Here 9 crystals of two elements are screened for a mean nearest-neighbour distance of 2.876 Å, with a tolerance of 0.020 Å, by calculating one candidate after the other with PBEsol in GPAW.

Below are the candidates together with their mean atomic mass, which is known already.

```
candidate    structure  mean atomic mass (u)
SrF2          fluorite                 41.87
VW                R-3m                117.39
TaRu            P4/mmm                141.01
SiGe7               R3                 67.06
Ga3Ag         P6_3/mmc                 79.26
CdAu              Pnma                154.69
Si3Ge           Pmn2_1                 39.22
CsBr       zinc blende                106.41
GaCu         CsCl type                 66.63
```

Since earlier results for crystals of two elements show that a higher mean atomic mass mostly comes with a larger mean nearest-neighbour distance, that relation is used to decide which candidate to try.

1. First up is SiGe7, with a result of 2.437 Å.
2. Being too low, this calls for a candidate with a mean atomic mass that is higher. VW, at 117.39 u, gives 2.624 Å.
3. That is too low, so the next candidate should have a mean atomic mass that is higher: CdAu, with 154.69 u. It gives 2.888 Å.

That matches the target of 2.876 Å, and the search ends after three runs.